## Crystals of space group C2/m: screening by effective electron mass

This entry searches 11 crystals of space group C2/m for an effective electron mass of 0.28 mₑ within 0.03 mₑ. Each candidate is calculated in turn with PBEsol in SIESTA 5.4.2. For each candidate, the minimum direct gap is known from earlier calculations:

| candidate | minimum direct gap (eV) |
|---|---|
| ZrHf4O10 | 3.600 |
| Na5LiF6 | 6.353 |
| LuGaO3 | 2.648 |
| Al3BN4 | 3.194 |
| Sc2Ga2SiO8 | 3.147 |
| In4SiO8 | 1.190 |
| Mg2ZnHg3O6 | 1.649 |
| Sc3InN4 | 1.397 |
| Ca2LaTaO6 | 3.530 |
| Al3InN4 | 2.051 |
| MgZn4O5 | 1.817 |

Among crystals of space group C2/m, a larger minimum direct gap has mostly gone with a larger effective electron mass in earlier results. The choice of the next candidate relies on this, within crystals of space group C2/m only.

The first candidate is LuGaO3, with an effective electron mass of 0.34 mₑ. This is too high, so a crystal with a smaller minimum direct gap is next: Al3InN4, with 2.051 eV. It gives 0.33 mₑ. Above target, so a smaller minimum direct gap is needed. MgZn4O5, at 1.817 eV, gives 0.22 mₑ. No untried candidate has a minimum direct gap between 1.817 eV and 2.051 eV, the interval indicated by the search rule and the results obtained. The search stopped after three runs. Closest value: 0.33 mₑ, for Al3InN4.